For MgCdHF3 (Cmcm), the band gap depends on the pressure. Runs with r2SCAN in Quantum ESPRESSO are used to find where it equals 5.16 eV, within 0.03 eV. The crystal structures had been relaxed beforehand with a different method, PBEsol. Runs are possible at 0, 3, 6, 9 and 12 GPa and at no other setting.

We begin at 0 GPa. The result is 4.84 eV. The opening run sat at one end of the range of settings. Its value is too low. This leaves only the settings on one side. The search continues with 6 GPa, which yields 5.16 eV. With this result the target is met within the tolerance. In total the search took two runs.